SiGeSn2O8 (Cmm2): biaxial strain in the (010) plane required for a given minimum direct gap

The aim was to find the biaxial strain in the (010) plane at which the minimum direct gap of SiGeSn2O8 (Cmm2) reached 2.133 eV, within 0.040 eV. This was determined by calculations with PBEsol in VASP 6.6.1. The available settings were limited to -3.6, -2.4, -1.2 and 0 %, and no runs were made at other values.

Starting at 0 %, the calculation returned 1.426 eV. The value from the first run was too low, and that run had already used a setting at the limit of the range. This left settings on one side only. The run with -2.4 % gave 1.911 eV.

A straight line through the last two runs reached the target at about -3.5 %. The nearest available setting, -3.6 %, gave 2.148 eV. This met the tolerance, and the search stopped after three runs.